At which biaxial strain in the (001) plane does PbTiO3 (P4mm) have a minimum optical phonon frequency of 99.86 cm⁻¹, within 1.00 cm⁻¹? The calculations below, done with PBEsol in VASP 6.6.1, answer this. We can only run the calculations at -1.6, -0.8, 0, +0.8 and +1.6 %.

Run one, at 0 %: 89.30 cm⁻¹. The value is too low. With only one run the direction is unknown, so I tried +0.8 %, which gives 77.67 cm⁻¹.

A straight line through the last two runs reaches the target at about -0.73 %. The nearest available setting is -0.8 %, which gives 96.65 cm⁻¹. Right direction, too short a step. Going further, to -1.6 %, gives 99.50 cm⁻¹. That is within the tolerance of the target, so the search ends here.

For reference, the full list of runs, oldest first:

| strain (%) | min. optical phonon at Γ (cm⁻¹) |
|---|---|
| 0 | 89.30 |
| 0.8 | 77.67 |
| -0.8 | 96.65 |
| -1.6 | 99.50 |